This experiment searches 8 films with (110) faces that contain oxygen for a band gap of 2.487 eV, allowing 0.100 eV either way. Each candidate is calculated separately with PBE, using Quantum ESPRESSO 7.5.

For each candidate, the table lists the mean nearest-neighbour distance obtained in earlier calculations.

| candidate | crystal structure | film | mean nearest-neighbour distance (Å) |
|---|---|---|---|
| NaAgO(110) | half-Heusler | 6.0 Å | 2.17 |
| ZrO2(110) | I4_1/amd | 5.7 Å | 1.97 |
| V2Mn2O7(110) | C2/m | 10.2 Å | 1.79 |
| SiCO4(110) | C222_1 | 13.5 Å | 1.40 |
| SnSiO4(110) | C222_1 | 10.5 Å | 1.70 |
| CaSO4(110) | F-43m | 6.0 Å | 1.61 |
| V2Cd2O7(110) | C2/m | 11.1 Å | 1.82 |
| LiInO(110) | P4/mmm | 6.4 Å | 2.13 |

A guide for the search comes from earlier results for films with (110) faces that contain oxygen. Within this group, a larger mean nearest-neighbour distance mostly goes with a smaller band gap. LiInO(110) is calculated first, and its band gap is 0.000 eV. Because the last result falls short of the target, V2Mn2O7(110) is taken next for its smaller mean nearest-neighbour distance of 1.79 Å. Its result is 0.793 eV. Since the value is too low, the next crystal should have a smaller mean nearest-neighbour distance. The choice is CaSO4(110), at 1.61 Å, and it yields 5.096 eV. A linear estimate from the last two results places the target near a mean nearest-neighbour distance of 1.72 Å. The closest remaining candidate is SnSiO4(110), with 1.70 Å, which yields 2.431 eV. This crystal is the one that was looked for, so the search ends here.